Among 12 crystals that contain titanium, we seek a maximum zone-centre phonon frequency without LO shift of 690.3 cm⁻¹, within 20.0 cm⁻¹. Each trial is one PBEsol calculation in VASP.

The mean atomic mass of each candidate is already known:

```
candidate	mean atomic mass (u)
TiTaGe2 (Amm2)	93.5
Ba2TiNbO6 (Fm-3m)	51.1
Ti2Ni (P-3m1)	51.5
TiTaMo2 (P2/m)	105.2
HfTiGe2O6 (Amm2)	46.8
TiPd2Sn (Heusler)	94.9
ZrTiPb2Se6 (Cm)	102.7
TiO2 (Pbca)	26.6
Ti2WSi2 (P4/mbm)	67.1
Ti2ZnPd (P4/mmm)	66.9
TiTaCu (P4/nmm)	97.5
TiNbMo2 (Cmmm)	83.2
```

For crystals that contain titanium, earlier results show that those with a higher mean atomic mass mostly have a lower maximum zone-centre phonon frequency without LO shift, so the choice follows mean atomic mass.

First, Ti2Ni. Its maximum zone-centre phonon frequency without LO shift comes out as 286.9 cm⁻¹. This is too low, so a crystal with a lower mean atomic mass comes next: TiO2, with a mean atomic mass of 26.6 u. It gives 841.8 cm⁻¹. Since the value is too high, HfTiGe2O6 follows, its mean atomic mass being higher at 46.8 u. It yields 757.5 cm⁻¹. To bring the value down, we choose a higher mean atomic mass. Ba2TiNbO6 has 51.1 u and gives 712.5 cm⁻¹. After four runs, the search for 690.3 cm⁻¹ stops without a match. The results and the search rule require a mean atomic mass between 51.1 u and 51.5 u, and none of the remaining candidates lies in that interval. The nearest value found was 712.5 cm⁻¹, for Ba2TiNbO6.